## A chosen band gap for AlSe (single layer), reached by varying the strain along a shortest lattice vector under uniaxial stress

The aim is to find the strain along a shortest lattice vector under uniaxial stress at which AlSe (single layer) has a band gap of 2.28 eV, to within 0.01 eV. The runs use HSE06@PBE in GPAW 26.7.0. The geometries used here had been relaxed with r2SCAN first. Only a fixed set of settings can be run here: -0.75, 0, +0.75 and +1.5 %.

The first run, at 0 %, gives 2.32 eV.

That is too high. One run alone does not tell which way to go, so the next is at +1.5 %. It gives 2.24 eV.

Drawing a straight line through the last two results gives roughly +0.75 %. The nearest setting we can use is +0.75 %, and it gives 2.28 eV.

That meets the target. At +0.75 %, the value is 2.28 eV, and the search took three runs.